**Finding the biaxial strain in the (0001) plane that gives Ga2TeSe (P3m1) a wanted maximum zone-centre phonon frequency without LO shift**

We look for the biaxial strain in the (0001) plane that brings the maximum zone-centre phonon frequency without LO shift of Ga2TeSe (P3m1) to 296.89 cm⁻¹, allowing a deviation of 0.50 cm⁻¹. The runs are PBE+D3(BJ) calculations carried out in GPAW. Calculations are available only at -0.8, 0, +0.8 and +1.6 %, so the answer has to be chosen from among these settings.

We begin at 0 % and obtain 293.34 cm⁻¹. The result falls short of the target, and one run cannot tell us which way to go. A second run at +0.8 % gives 290.10 cm⁻¹. Drawing a straight line through the last two results, we expect the target near -0.88 %. We therefore run at -0.8 %, the closest available setting, and obtain 296.72 cm⁻¹. That is close enough to the target, and the search is complete after three runs.

The following table gathers the runs from the steps above, kept in the sequence in which they were made.

| strain (%) | max. phonon at Γ, no LO shift (cm⁻¹) |
|---|---|
| 0 | 293.34 |
| 0.8 | 290.10 |
| -0.8 | 296.72 |